### The maximum zone-centre phonon frequency without LO shift of crystals of four elements: a search for a given value

Calculations with PBEsol in VASP 6.6.1 are performed on one candidate at a time to find which of 16 crystals of four elements has a maximum zone-centre phonon frequency without LO shift of 310.1 cm⁻¹, within 20.0 cm⁻¹. Earlier calculations provide the volume per atom for each candidate, as summarized below.

| candidate | structure | volume per atom (Å³) |
|---|---|---|
| Zn2BeTeSe2 | P3m1 | 22.3 |
| K2Hg2SbP | P-6m2 | 30.8 |
| NbPtIrRu | P4mm | 14.9 |
| BaSrFeH6 | F-43m | 12.2 |
| SrMg2CO | P3m1 | 15.5 |
| Ga5SbAs3P | R3m | 23.3 |
| AlB2SbP2 | P3m1 | 16.6 |
| Ag2PbAsI | P3m1 | 26.7 |
| Li2ZnCdP2 | R3m | 16.8 |
| Al5SbAs2P2 | Imm2 | 23.0 |
| Be2Cd4Te5Se | Pmm2 | 28.9 |
| ZrTiSn2O6 | P4/mmm | 13.0 |
| YSc2GaN4 | Cmmm | 11.6 |
| CaAlCuSb2 | P3m1 | 25.4 |
| AlB2Sb2P | I-4m2 | 18.6 |
| Ga3InAs2N2 | P3m1 | 17.6 |

Earlier results for crystals of four elements show that those with a larger volume per atom mostly have a lower maximum zone-centre phonon frequency without LO shift. This trend was used to guide the choice of candidates. For Al5SbAs2P2, the first crystal calculated, the maximum zone-centre phonon frequency without LO shift comes out as 424.2 cm⁻¹. The value is too high, and CaAlCuSb2, having a larger volume per atom of 25.4 Å³, is therefore examined. It gives 313.6 cm⁻¹. The target of 310.1 cm⁻¹ is reached within the tolerance, and the search was completed after two runs with this crystal.